Searching among crystals of three elements for a crystal with a set maximum zone-centre phonon frequency without LO shift

Among 12 crystals of three elements, I look for one whose maximum zone-centre phonon frequency without LO shift is 219.81 cm⁻¹ within 20.00 cm⁻¹. Each candidate gets its own PET-OMAD-S calculation in UPET 0.3.1.

I list below the known mean nearest-neighbour distance of the candidates, as obtained in earlier calculations.

| candidate | structure | mean nearest-neighbour distance (Å) |
|---|---|---|
| Rb5NaSe3 | P-62m | 3.13 |
| CdPb2Se3 | P-3m1 | 2.94 |
| Si2Ge3Sn | Imm2 | 2.43 |
| Ca2HN | P-3m1 | 2.44 |
| InAuSb2 | P3m1 | 2.70 |
| RhIrO4 | Cmmm | 1.94 |
| SrGa2H2 | P-3m1 | 1.87 |
| SrTaO3 | cubic perovskite | 2.18 |
| TiRu6Mo | P4/mmm | 2.68 |
| Lu2Zn3In3 | Pmm2 | 2.89 |
| MgBeSe4 | P2_1/c | 2.44 |
| Al6Cu3Ir | P3m1 | 2.46 |

The choice follows what earlier results show for crystals of three elements, namely that the maximum zone-centre phonon frequency without LO shift tends to fall as the mean nearest-neighbour distance rises. The search begins with CdPb2Se3. Its maximum zone-centre phonon frequency without LO shift is 143.13 cm⁻¹. Too low, so I move to a smaller mean nearest-neighbour distance and pick Lu2Zn3In3 (2.89 Å). The result is 159.89 cm⁻¹. Since this falls short, the next candidate should have a smaller mean nearest-neighbour distance. I choose InAuSb2, at 2.70 Å, and get 170.04 cm⁻¹. The result is below the target. Next is TiRu6Mo, with a smaller mean nearest-neighbour distance of 2.68 Å, which gives 232.01 cm⁻¹. With this crystal the search is complete after four runs.